Adjusting the biaxial strain in the (001) plane until ZrHf3O8 (Pmm2) has the required minimum direct gap

Which biaxial strain in the (001) plane puts the minimum direct gap of ZrHf3O8 (Pmm2) at 4.107 eV, within 0.020 eV? Calculations with PBEsol in SIESTA 5.4.2 settle it. All structures had been relaxed with PBE before these runs. Runs are only available at -1.6, -0.8, 0, +0.8 and +1.6 %.

The first run, at 0 %, gives 4.375 eV.

That is too high, and one run doesn't tell which way to go, so I tried -0.8 %: 4.426 eV.

Wrong direction, so next is +0.8 % on the other side: 4.276 eV.

Right direction, but not far enough, so next is +1.6 %: 4.105 eV.

This is within the tolerance, and the search is done.